Calculations with r2SCAN in VASP were used to determine at which strain along [0001] under uniaxial stress the volume per atom of Ti2Ta3Nb3C4 (P3m1) comes to 13.70 Å³, within 0.01 Å³. Runs are available at -1.5, -1, -0.5 and 0 % and at no other settings, which means the setting in question can only be one of these.

The search begins at 0 %, where the result is 13.74 Å³. It is known that stretching a crystal usually gives it more volume. With the current value too high, this pointed the search toward -0.5 %, and the run there gave 13.70 Å³. The result is within the tolerance of the target, which concludes the search.